At which biaxial strain in the (001) plane does the in-plane stress of B2AsN (P-4m2) come to 7.79 GPa, within 0.90 GPa? This is found out here by a series of calculations with r2SCAN, carried out in VASP. Runs are restricted to a fixed set of settings, namely -2, -1, +1 and +2 %.

At −2 %, the first run gives −9.82 GPa. A value that is too low has been obtained. As more stretching needs more tensile stress, the next run is made at +1 %. This run yields 4.35 GPa. If a straight line is drawn through the last two results, the target is reached at about +1.7 %. The run is made at the nearest available setting, +2 %, and gives 8.37 GPa. The target is therefore met within the tolerance, and the search ends here after three runs.

The runs are collected in the following table in the order in which they were carried out.

| strain (%) | in-plane stress (GPa) |
|---|---|
| −2 | −9.82 |
| 1 | 4.35 |
| 2 | 8.37 |